# Target band gap of Si3Ge3N8 (R3): search over biaxial strain in the (0001) plane

Calculations with AM05 in VASP 6.6.1 were used to determine the biaxial strain in the (0001) plane at which the band gap of Si3Ge3N8 (R3) reaches 3.258 eV, within 0.030 eV. Relaxation of the crystal structures had been carried out with PBEsol in advance. No settings other than -1.5, -0.75, 0, +0.75 and +1.5 % were considered in the calculations.

A first run is made at 0 %. It gives 3.113 eV. This is too low, and the direction cannot be told from one run, so a second run is made at +0.75 %, giving 2.928 eV. The last two runs, joined by a straight line, place the target at about -0.59 %. At -0.75 %, the nearest setting available, 3.202 eV is obtained. Since the target was approached but not reached, the setting is moved further, to -1.5 %. This gives 3.270 eV. The target 3.258 eV is thereby reached within the tolerance, and no further runs were made.